This search targets a strain normal to the plane of −1.064 % (within 0.200 %) for InAgPt6 (P4/mmm) by varying the biaxial strain in the (110) plane. All runs use MACE-MPA-0 in MACE. Only the settings -2, -1, +1 and +2 % could be computed, so the answer has to be chosen from among them.

I begin at −2 %, where I find 2.536 %. At this point my result was too high. It is known that a crystal that is stretched in a plane usually gets thinner across it, so the next setting I chose was +1 %, and it yielded −1.010 %. This is close enough to −1.064 % to meet the tolerance, and I stopped there.